Our target is a volume per atom of 15.85 Å³ for Ag (bcc), within 0.06 Å³. We vary the pressure and calculate each setting with PBEsol in Quantum ESPRESSO 7.5. Runs are available at 0, 2.5, 5, 7.5 and 10 GPa and at no other setting, so the answer must be one of these.

We start with 0 GPa and obtain 16.78 Å³. The last value is too high, and pressure lowers the volume per atom. So we step to 2.5 GPa, where the calculation returns 16.45 Å³. The last two runs, joined by a straight line, put the target at about 7.0 GPa. We take 7.5 GPa as the nearest setting and find 15.88 Å³. The result matches 15.85 Å³ within the tolerance, which ends the search.

The table below lists every run described above, in the order in which we made them.

| pressure (GPa) | volume per atom (Å³) |
|---|---|
| 0 | 16.78 |
| 2.5 | 16.45 |
| 7.5 | 15.88 |